The question here is which of 10 crystals that contain tantalum reaches a formation energy of -0.82 eV/atom, within 0.03 eV/atom. Candidates are calculated one after the other with PET-OMat-S, using UPET 0.3.1. Listed below is the mean nearest-neighbour distance for each candidate, known from calculations carried out earlier.

| candidate | structure | mean nearest-neighbour distance (Å) |
|---|---|---|
| TaNbWC3 | P3m1 | 2.2086 |
| Hf2Ta3C5 | R-3m | 2.2595 |
| Ta5Ag3 | C2/m | 2.7132 |
| Ta5VC2N4 | Cm | 2.0621 |
| ZrTa3C4 | Pmmm | 2.2489 |
| Ti4Ta2CrAlC4 | P-3m1 | 2.2492 |
| Ta3V3N4 | P4mm | 2.0990 |
| TaRu3 | Cu3Au type | 2.7552 |
| Ta3Ir4MoSi4 | Pm | 2.4769 |
| Ta3Mo3C4 | P3m1 | 2.1599 |

The choice of candidates is guided by earlier results for crystals that contain tantalum. In these, a larger mean nearest-neighbour distance has mostly come with a higher formation energy.

The search starts with TaRu3, whose formation energy turns out to be -0.18 eV/atom. To bring the result down, the search picks a crystal with a smaller mean nearest-neighbour distance: Ta3Ir4MoSi4 (2.4769 Å). It gives -0.74 eV/atom. Too high, so the next choice is Hf2Ta3C5, whose mean nearest-neighbour distance is smaller (2.2595 Å). The result is -0.81 eV/atom. This crystal meets the target of -0.82 eV/atom, which ends the search.